**Finding the wanted maximum zone-centre phonon frequency without LO shift among crystals that contain iodine**

Among 11 crystals that contain iodine, I look for one with a maximum zone-centre phonon frequency without LO shift of 183 cm⁻¹, within 8 cm⁻¹, calculating one candidate at a time with LDA in the unnamed code. From earlier calculations, the candidates have the following values of volume per atom.

| candidate | structure | volume per atom (Å³) |
|---|---|---|
| Hg2AsI | R3m | 31.72 |
| Ba2I2O | Ibam | 33.05 |
| Cs2Nb2I3Br3 | Amm2 | 32.34 |
| La2I3F3 | Amm2 | 27.44 |
| Pb4ICl7 | Pm | 25.36 |
| NaIO4 | I4_1/a | 12.81 |
| Cs2SnI5Br | I4mm | 38.79 |
| Sr4ICl7 | Pm | 24.81 |
| Cs2ZrI5Br | I4mm | 38.46 |
| Cs2GeI5Br | I4mm | 36.66 |
| ZrPI | P3m1 | 25.47 |

Earlier results for crystals that contain iodine show that those with a larger volume per atom mostly have a lower maximum zone-centre phonon frequency without LO shift, and I use that to guide the choice.

1. I start with ZrPI, which gives 325 cm⁻¹.
2. The value is too high. Next is Hg2AsI, with a larger volume per atom of 31.72 Å³, and it gives 198 cm⁻¹.
3. A straight line through the last two results puts the target at a volume per atom of about 32.46 Å³. Of the crystals left, Cs2Nb2I3Br3 comes nearest (32.34 Å³), and it gives 295 cm⁻¹.
4. Cs2Nb2I3Br3 breaks the rule of thumb and lands further from the target. The volume per atom is only part of it. Since the result lies above the target, I pick Cs2GeI5Br, whose volume per atom is larger at 36.66 Å³. It gives 185 cm⁻¹.

This meets the target 183 cm⁻¹ within the tolerance, and the search ends with this crystal.